For Co3Ge2Se2 (R-3m), a volume per atom of 14.93 Å³ is wanted, with a tolerance of 0.02 Å³. The strain along [0001] under uniaxial stress is changed from run to run, and the volume per atom is calculated each time with PET-OMat-S in UPET 0.3.1. Runs are restricted to a fixed set of settings, namely -2.4, -1.2, 0, +1.2 and +2.4 %.

The search is started at 0 %, where 15.08 Å³ is obtained. A value that is too high has been obtained. As stretching a crystal usually gives it more volume, the next run is made at -1.2 %. This run yields 15.01 Å³. If a straight line is drawn through the last two results, the target is reached at about -2.6 %. The run is made at the nearest available setting, -2.4 %, and gives 14.93 Å³. With 14.93 Å³ at -2.4 %, the target of 14.93 Å³ is met, after three runs in total.